This search looked for a mean nearest-neighbour distance of 2.9642 Å, within 0.0400 Å, among 12 crystals of space group P3m1. The mean nearest-neighbour distance was computed candidate by candidate with LDA in VASP 6.6.1. Known values of the mean atomic mass for the candidates were as follows.

```
candidate,mean atomic mass (u)
CoIrRu,117.4
Al3CoAu,67.4
Al2InP3,43.6
CdI2,122.1
Nb2WMo3,109.6
HfZnN2,68.0
GaSb2AsP2,75.0
MgZn2CdO4,41.4
Ga2InAsN2,59.5
HfTiNb2C2N2,58.0
Pb3TeSeS,143.4
GaB2SbN2,40.2
```

The search drew on earlier results for crystals of space group P3m1, in which a higher mean atomic mass mostly coincided with a larger mean nearest-neighbour distance. The first calculation, for MgZn2CdO4, returned 1.9684 Å. The result lay below the target. The next candidate, CdI2, had a higher mean atomic mass (122.1 u) and gave 2.9466 Å. It matched 2.9642 Å within the tolerance, which identified it as the crystal looked for. The search took two runs.